Crystals that contain niobium: selecting by Young's modulus

Which of these 11 crystals that contain niobium has a Young's modulus of 52.7 GPa, within 2.0 GPa? Each candidate is calculated in turn, with rVV10 in the unnamed plane-wave code. From earlier calculations, the volume per atom is known for every candidate. It is listed below.

```json
[
  {"candidate": "Nb3SnS8", "structure": "P-3m1", "volume per atom (Å³)": 21.649},
  {"candidate": "TaNbS4", "structure": "P-3m1", "volume per atom (Å³)": 19.783},
  {"candidate": "TiNbSe", "structure": "P4/nmm", "volume per atom (Å³)": 19.233},
  {"candidate": "NbMoS4", "structure": "P-6m2", "volume per atom (Å³)": 19.289},
  {"candidate": "NbS2", "structure": "Cmcm", "volume per atom (Å³)": 20.199},
  {"candidate": "NbSbSe4", "structure": "P-6m2", "volume per atom (Å³)": 25.128},
  {"candidate": "NbWS4", "structure": "P-6m2", "volume per atom (Å³)": 19.301},
  {"candidate": "NbBr3O", "structure": "C2/m", "volume per atom (Å³)": 24.847},
  {"candidate": "NbFeS4", "structure": "P-6m2", "volume per atom (Å³)": 18.450},
  {"candidate": "TaNb3S8", "structure": "P-3m1", "volume per atom (Å³)": 19.963},
  {"candidate": "NbSe2", "structure": "P6_3/mmc", "volume per atom (Å³)": 23.046}
]
```

The choice rests on earlier results for crystals that contain niobium. In these, the Young's modulus mostly falls as the volume per atom rises.

The first candidate is NbMoS4. Its Young's modulus comes out at 72.6 GPa.

Too high. Next comes a crystal with a larger volume per atom, NbS2 (20.199 Å³). Result: 54.2 GPa.

This is the crystal that was sought.